At which biaxial strain in the (0001) plane does the strain normal to the plane of Si7Sn9 (P3m1) reach 0.68 %, within 0.07 %? I answer this with r2SCAN calculations in VASP. Runs are available at -1.5, -0.75, +0.75 and +1.5 % and at no other settings.

The first run, at -0.75 %, gives 0.32 %.

The value so far is too low. Since a crystal that is stretched in a plane usually gets thinner across it, I moved to -1.5 %, which gives 0.70 %.

This meets the target within the tolerance, which ends the search after two runs.